Which of 8 films with (100) faces that contain phosphorus has an electron affinity of 5.1 eV, within 0.1 eV? To answer this, we run LDA calculations in CP2K, one candidate at a time. Before these calculations, we relax the crystal structures with PBE. Earlier calculations give the band gap of each candidate, as listed below.

```
candidate         crystal structure    film  band gap (eV)
In5AsP4(100)                  I-4m2   6.4 Å           0.55
AlGa2P3(100)                   Imm2  11.7 Å           1.15
Ga2In3As4P(100)                Imm2   8.4 Å           0.79
Al3Ga2As2P3(100)               Imm2   7.9 Å           1.27
Al2AsP(100)                   P-4m2  13.9 Å           0.86
Ga5AsP4(100)                   Imm2   5.9 Å           0.39
GaInAsP(100)                 Pmn2_1   4.1 Å           1.66
Al2Ga3P5(100)                 I-4m2   3.9 Å           1.97
```

For films with (100) faces that contain phosphorus, earlier results link a larger band gap to a smaller electron affinity in most cases, and this guides the choice.

We begin the search with Al2Ga3P5(100). Its electron affinity comes out as 4.0 eV. To raise the result, we look for a crystal with a smaller band gap. In5AsP4(100), at 0.55 eV, gives 4.7 eV. This is below the target, so we pick a crystal with a smaller band gap next: Ga5AsP4(100), with a band gap of 0.39 eV. It gives 5.1 eV. This matches 5.1 eV within the tolerance, so the search ends here after three runs.